# The biaxial strain in the (010) plane at which WMo3Si8 (Immm) attains a specified mean nearest-neighbour distance

At which biaxial strain in the (010) plane does the mean nearest-neighbour distance of WMo3Si8 (Immm) reach 2.6046 Å, within 0.0005 Å? This is determined here through PBE calculations in VASP 6.6.1. The runs were restricted to 0, +0.5, +1 and +1.5 %, and no other settings can be evaluated.

Starting at +0.5 %, the value obtained is 2.6032 Å.

A second run is needed to find the direction, the first value being too low. It is made at 0 % and gives 2.6045 Å. The search is complete after two runs: 0 % gives 2.6045 Å, meeting the target.